## Searching crystals of space group P2/m for a specified formation energy

Among 13 crystals of space group P2/m, one with a formation energy of -0.405 eV/atom to within 0.080 eV/atom is sought. Candidates are calculated one after another, using PET-MAD-S 1.6 in UPET.

The table below lists the mean nearest-neighbour distance of each candidate, taken from earlier calculations.

| candidate | mean nearest-neighbour distance (Å) |
|---|---|
| ZrHf2N2 | 2.276 |
| LaYF6 | 2.293 |
| Sc3AlInN5 | 2.180 |
| WMo3 | 2.735 |
| ZrHfTi6N8 | 2.148 |
| TiTaMo2 | 2.726 |
| TaW2MoSi8 | 2.603 |
| HfTi2MoC4 | 2.181 |
| V6CN5 | 2.021 |
| Ga3SbAs2 | 2.682 |
| In3SbAs2 | 2.867 |
| TaMo5 | 2.729 |
| Al3SbAs2 | 2.671 |

The selection relies on a trend seen in earlier results for crystals of space group P2/m: a larger mean nearest-neighbour distance mostly accompanies a higher formation energy.

For the first candidate, TaMo5, the formation energy comes out as -0.056 eV/atom.

The result is too high. The next candidate therefore has a smaller mean nearest-neighbour distance: Al3SbAs2, at 2.671 Å, which gives -0.128 eV/atom.

With the value too high, the next choice is TaW2MoSi8, whose mean nearest-neighbour distance of 2.603 Å is smaller. The calculation gives -0.358 eV/atom.

This meets the target: TaW2MoSi8 gives -0.358 eV/atom, after three runs.